# Locating a target surface energy within films with (110) faces

From a set of 10 films with (110) faces, a crystal with a surface energy of 1.7 J/m², within 0.1 J/m², is to be found by successive PBEsol calculations with GPAW 26.7.0.

Values of the mean nearest-neighbour distance from earlier calculations are given below for all candidates.

| candidate | crystal structure | film | mean nearest-neighbour distance (Å) |
|---|---|---|---|
| KCl(110) | rock salt | 13.3 Å | 3.06 |
| Cd3SeS2(110) | Cmc2_1 | 6.3 Å | 2.49 |
| TiTaSi4(110) | C2/m | 6.8 Å | 2.47 |
| Fe2CoRh(110) | Heusler | 4.1 Å | 2.41 |
| NaInPtPb(110) | F-43m | 7.3 Å | 2.91 |
| NaPb(110) | P4/mmm | 9.5 Å | 3.27 |
| ZrO2(110) | I4_1/amd | 7.1 Å | 1.99 |
| Ti2HgSn(110) | Pmmm | 4.8 Å | 2.71 |
| HfSiO4(110) | I4_1/amd | 9.3 Å | 1.73 |
| Al2CoAg(110) | P4mm | 9.0 Å | 2.47 |

Among films with (110) faces, a lower surface energy has mostly been found together with a larger mean nearest-neighbour distance in earlier work. The selection is guided accordingly. Calculation of the first candidate, NaInPtPb(110), gives 0.3 J/m². Since this result is too low, a crystal with a smaller mean nearest-neighbour distance is selected next: ZrO2(110), with 1.99 Å, which gives 1.7 J/m². With this value, the target of 1.7 J/m² is reached, and this crystal was taken as the answer after two runs.